Problem: find the biaxial strain in the (001) plane at which the mean nearest-neighbour distance of Y2CdS4 (spinel) reaches 2.607 Å within 0.002 Å. The mean nearest-neighbour distance is calculated with PBEsol in the unnamed plane-wave code. The set of permitted settings is restricted to -3, -1.5, 0, +1.5 and +3 %.

At 0 % the calculation yields 2.588 Å.

The current result is too low, and stretching a crystal usually moves its atoms apart. The search therefore moves to +3 %. Result: 2.607 Å.

The result lies within the tolerance, so the search ends here.